It is to be found which of 12 lead-doped crystals reaches a change in volume per atom of 0.840 % to within 0.200 %. For this, MACE-MPA-0 calculations in MACE 0.3.16 are run on one candidate at a time.

The distance to the site's neighbours of each candidate, as known from earlier calculations, is listed in the following table.

| candidate | crystal structure | defect | mean distance to neighbours (Å) |
|---|---|---|---|
| AlGaInN3 | Cm | Pb-doped, cell of 24 atoms | 2.1848 |
| AlGa2In3Sb6 | P3m1 | Pb-doped, cell of 36 atoms | 2.9462 |
| ZnAl2O4 | spinel | Pb-doped, cell of 28 atoms | 2.2098 |
| InGaZnO4 | R3m | Pb-doped, cell of 28 atoms | 2.1741 |
| ScAl2GaN4 | P-42m | Pb-doped, cell of 32 atoms | 2.2502 |
| AlInAs2 | P-4m2 | Pb-doped, +3% biaxial strain in the (001) plane, cell of 32 atoms | 2.7904 |
| Si4Ge3Sn | P3m1 | Pb-doped, cell of 32 atoms | 2.6381 |
| Al2In2SbAs3 | R3m | Pb-doped, cell of 32 atoms | 2.8317 |
| GaInP2 | P3m1 | Pb-doped, cell of 32 atoms | 2.6596 |
| GaBP2 | R3m | Pb-doped, cell of 28 atoms | 2.5402 |
| GaP | zinc blende | Pb-doped, cell of 32 atoms | 2.6618 |
| Al5GaAs2P4 | P3m1 | Pb-doped, cell of 48 atoms | 2.6442 |

The selection is guided by a trend seen in earlier results for lead-doped crystals: where the distance to the site's neighbours is larger, the change in volume per atom is mostly smaller. A first calculation was made for Pb-doped AlInAs2, giving 1.865 %. That is too high, so the next candidate should have a larger distance to the site's neighbours: Pb-doped AlGa2In3Sb6, with a distance to the site's neighbours of 2.9462 Å. It gives 0.772 %. This is the crystal that was looked for, and no further candidates are examined. In total, two runs were required.